The aim is to find the pressure that brings the lattice parameter a of LaLuO3 (P3m1) to 3.7183 Å, within a tolerance of 0.0030 Å. The calculations are carried out with PBEsol in VASP 6.6.1. It should be recorded that runs were possible at 0, 3, 6 and 12 GPa and at no other settings.

A first calculation was made at 3 GPa. It gave 3.7314 Å.
Since the value so far is too high and pressure usually shortens the lattice parameters, the search continued with 6 GPa. This run gave 3.7168 Å.
The result agrees with the target of 3.7183 Å within the tolerance, so no further runs are needed. The search took two runs.
Exactly 3.7183 Å would correspond to approximately 5.69 GPa, by interpolation between the runs.